The aim is to find, among 9 crystals of space group P-3m1, a crystal whose density is 7.286 g/cm³ to within 0.300 g/cm³. Candidates are calculated one after another using CHGNet 0.3.0 in the chgnet package.

The table below gives the known mean atomic mass for every candidate.

| candidate | mean atomic mass (u) |
|---|---|
| PtIr | 194 |
| MgBe2P2 | 21 |
| Ga3Pt2 | 120 |
| In3Pt2 | 147 |
| FeNi2O3 | 37 |
| Cs3ScV2O8 | 48 |
| Cs2BaZrS4 | 78 |
| CoNiTe2 | 93 |
| Al3Pt2 | 94 |

Among crystals of space group P-3m1, a higher mean atomic mass has in earlier results mostly gone together with a higher density. The search makes use of this tendency.

Al3Pt2 is calculated first. Its density is 9.597 g/cm³.

The last value being too high, Cs2BaZrS4 follows, with a lower mean atomic mass of 78 u. It returns 4.133 g/cm³.

From the last two results, a straight line indicates a mean atomic mass of roughly 87 u. CoNiTe2, whose mean atomic mass of 93 u is nearest among those left, gives 8.559 g/cm³.

The search is concluded without success. On the evidence so far, and following the rule that directed the search, a mean atomic mass between 78 u and 93 u would be required. No candidate yet untried lies in that interval. The result nearest to it was 8.559 g/cm³, obtained for CoNiTe2.